Finding a crystal with a chosen band gap among crystals of space group I4/m

The question is which of 12 crystals of space group I4/m has a band gap of 0.613 eV, to within 0.100 eV. To answer it, we calculate the band gap candidate by candidate, using HSE06@PBE in GPAW 26.7.0. Before these calculations, the crystal structures had been relaxed with a different method, PBE.

The mean atomic mass is already known for every candidate. Here it is:

```
candidate   mean atomic mass (u)
Sr2TaBiO6                     66
B2Te5                         94
Cs2ZnPbBr6                   102
HfCd2PbO6                     71
Tl2Te5                       150
Ba2CaWO6                      59
Sr2TaSbO6                     57
Li6Br3N                       30
TaSn2SbO6                     64
In2Te5                       124
MgMoPb2O6                     63
Ga2Te5                       111
```

For crystals of space group I4/m, a higher mean atomic mass mostly goes with a smaller band gap, as earlier results show. That helps us decide which candidate to try.

Our first candidate, In2Te5, gives 1.637 eV. Too high. So we look for a higher mean atomic mass and choose Tl2Te5, at 150 u. Its result is 0.596 eV. This crystal matches the target of 0.613 eV, so we are done after two runs.